We now ask which of 9 crystals of two elements has a density of states near the Fermi level of 0.715 states/eV per atom, within 0.030 states/eV per atom, calculating the density of states near the Fermi level for one candidate at a time with optB88-vdW in VASP. The starting point for these calculations was a set of structures already relaxed with r2SCAN+D3(BJ).

To steer the search we use the mean atomic mass, which is already known for every candidate, as shown in the table below.

| candidate | mean atomic mass (u) |
|---|---|
| TaSe2 (R-3m) | 113 |
| BiI (zinc blende) | 168 |
| RuBr3 (P6_3/mcm) | 85 |
| W2N3 (P6_3/mmc) | 82 |
| BiI (P6_3/mmc) | 168 |
| NbTe2 (CdI2 type) | 116 |
| BiI (rock salt) | 168 |
| ZrTe2 (R-3m) | 115 |
| NbTe2 (C2/m) | 116 |

For crystals of two elements, earlier results suggest that the mean atomic mass and the density of states near the Fermi level tend to rise together: a higher mean atomic mass mostly comes with a higher density of states near the Fermi level. This helps us choose among the candidates.

Beginning with BiI (zinc blende), we find a density of states near the Fermi level of 1.210 states/eV per atom. Since the result is too high, ZrTe2 comes next. Its mean atomic mass of 115 u is lower. The calculation gives 0.333 states/eV per atom. As the last result is too low, we pick NbTe2 (CdI2 type), whose mean atomic mass of 116 u is higher, and find 0.687 states/eV per atom. Since this is within the tolerance of the target, this crystal is the one we were looking for.